Searching crystals of space group R3 for the desired formation energy

The aim here is to find which of 11 crystals of space group R3 has a formation energy of -2.246 eV/atom within 0.050 eV/atom, calculating the formation energy with PBE+U in VASP for one candidate at a time. For every candidate, the table below gives the mean atomic mass, which was known beforehand.

| candidate | mean atomic mass (u) |
|---|---|
| Mn2FeWO6 | 44.6 |
| YV2SbO6 | 40.9 |
| Co2RhSbO6 | 43.9 |
| CsMnAs3O9 | 39.8 |
| Li2Ti3NiO8 | 24.6 |
| ScFe2BiO6 | 46.2 |
| Mn2CoWO6 | 44.9 |
| Ni3WO6 | 45.6 |
| Ti2CoNiO6 | 30.9 |
| Al3FeB6O15 | 17.7 |
| ScCo2SbO6 | 38.1 |

The choice of candidates was guided by a trend seen earlier for crystals of space group R3: where the mean atomic mass is higher, the formation energy is mostly higher as well.

The search begins with YV2SbO6, which gives a formation energy of -2.558 eV/atom.

To raise the value, the search moves to a higher mean atomic mass and takes ScFe2BiO6 (46.2 u), which gives -2.216 eV/atom.

This is the crystal the search was looking for, so no further candidates were examined.